The question here is which of 10 crystals that contain gallium has a formation energy of −0.21 eV/atom, within 0.05 eV/atom. The formation energy is calculated for one candidate at a time with PBE in Quantum ESPRESSO. For all candidates, the known mean atomic mass is given in the following table.

| candidate | mean atomic mass (u) |
|---|---|
| GaP (R-3m) | 50.35 |
| GaN (NiAs type) | 41.87 |
| LiGaO2 (P4/mmm) | 27.17 |
| Al2Ga3AsP4 (Imm2) | 46.20 |
| Ga4In4Sb4AsP3 (P3m1) | 87.07 |
| Ga2CoO4 (spinel) | 37.48 |
| LuAlGaN3 (Imm2) | 52.28 |
| Al2GaIn2Sb5 (Imm2) | 96.21 |
| AlGa2N3 (I-4m2) | 34.74 |
| AlGaPN (Pmm2) | 35.42 |

Within crystals that contain gallium, earlier results show that the formation energy is mostly higher where the mean atomic mass is higher. This tendency guides the selection. For LiGaO2, the first candidate, the formation energy comes out as −1.79 eV/atom. With the value too low, Ga4In4Sb4AsP3 follows, having a higher mean atomic mass of 87.07 u. It gives −0.19 eV/atom. Since the result is close enough to the target of −0.21 eV/atom, this is the crystal sought, found after two runs.